Searching crystals that contain iron for a chosen transverse speed of sound

We search 15 crystals that contain iron for a transverse speed of sound of 2.45 km/s, within 0.04 km/s. Candidates are calculated one by one with EAM in LAMMPS.

The table below shows the mean nearest-neighbour distance of each candidate, as found in earlier calculations.

| candidate | structure | mean nearest-neighbour distance (Å) |
|---|---|---|
| Fe4Ni2PdPt | P4/mmm | 2.56 |
| Fe7Cu | Fm-3m | 2.57 |
| Fe3Co3Ni2 | P2/m | 2.51 |
| Fe9Ni | P-6m2 | 2.55 |
| Fe2Co3Pt | Cmmm | 2.43 |
| FeCo | Cmmm | 2.45 |
| FeCoPd | Imm2 | 2.57 |
| FeCo6Pt7 | C2/m | 2.61 |
| FeCoNi | Pmc2_1 | 2.50 |
| Fe4Ni3Pt | P4/mmm | 2.51 |
| Fe7Pt | Im-3m | 2.46 |
| Fe8CoNi3 | P-3m1 | 2.53 |
| FeNi2Pd | Pmm2 | 2.53 |
| FeCoPd2 | Cmmm | 2.64 |
| FeCo6Pt7 | P4/mmm | 2.61 |

A guide for crystals that contain iron: when the mean nearest-neighbour distance is larger, the transverse speed of sound is mostly lower. Earlier results show this. First comes Fe9Ni, with a result of 1.90 km/s. This lies below the target. We move to a smaller mean nearest-neighbour distance and pick FeCo (2.45 Å). It gives 2.86 km/s. With a straight line through the last two results, we expect the target near a mean nearest-neighbour distance of 2.49 Å. We take FeCoNi (2.50 Å) and get 2.47 km/s. That matches the target of 2.45 km/s. The search ends here.